Target ionisation energy in films that contain aluminium

Using PBE+D3(BJ) in CP2K, the ionisation energy is calculated for candidates from 11 films that contain aluminium in turn until one lies within 0.05 eV of 6.02 eV. Before the present calculations, each structure was relaxed with PBE. The table lists the band gap of each candidate, taken from earlier calculations.

| candidate | crystal structure | film | band gap (eV) |
|---|---|---|---|
| Al3B3AsN5(11-20) | – | 9 Å, As at the surface | 1.5 |
| Al2GaAsN2(100) | P2_1 | 5.2 Å | 1.6 |
| Al4GaP5(11-20) | R3m | 5.8 Å | 0.5 |
| Al3PN2(110) | Cmc2_1 | 5.0 Å | 2.0 |
| AlSb(11-20) | wurtzite | 6.6 Å | 0.6 |
| Al2In3Sb3As2(100) | Imm2 | 8.9 Å | 0.7 |
| Al2Ga2C3(11-20) | R-3m | 8.4 Å | 0.9 |
| Al5P4N(100) | Imm2 | 3.7 Å | 2.2 |
| AlInSbN(11-20) | R3m | 3.9 Å | 1.5 |
| Al2AsP(11-20) | R3m | 9.9 Å | 0.9 |
| AlGaO3(11-20) | R-3 | 7.4 Å | 2.2 |

In earlier results for films that contain aluminium, the band gap and the ionisation energy mostly rise together: a larger band gap comes with a higher ionisation energy. This is used to select candidates.

The first calculation, for AlInSbN(11-20), yields an ionisation energy of 5.20 eV. The value falls short of the target, so the search moves to a larger band gap. Al5P4N(100), at 2.2 eV, gives 5.99 eV. This crystal meets the target, which ends the search.